This section determines, by calculation with PBEsol in VASP, the share of Sc replaced by Al that gives Sc5InN6 (C2/m) a volume per atom of 11.44 Å³ to within 0.10 Å³. At settings other than 0, 40, 60, 80 and 100 %, no runs could be done.

A first run is made at 60 %. It gives 10.21 Å³. Being too low, the result calls for a change of setting whose direction is not yet known. The run at 100 % gives 9.10 Å³. A straight line fitted through the two latest points meets the target near 16 %. The closest setting available, 0 %, yields 11.43 Å³. Since this value satisfies the tolerance, the search terminates after three runs.